Tuning the mean nearest-neighbour distance of CdPSe3 (R-3) through the biaxial strain in the (0001) plane

Target: a mean nearest-neighbour distance of 2.3434 Å for CdPSe3 (R-3), within 0.0010 Å. The biaxial strain in the (0001) plane is varied in rev-vdW-DF2 runs with Quantum ESPRESSO. We can run at -2, -1, 0, +1 and +2 % only.

The search starts at 0 %, which gives 2.3409 Å. The current result is too low. This points to +1 %, because stretching a crystal usually moves its atoms apart, and the run at +1 % gives 2.3479 Å. The target of 2.3434 Å falls between the results for 0 % and +1 %, and neither is close enough. The best available is 0 %, with 2.3409 Å. Interpolating linearly between the two gives about +0.4 %.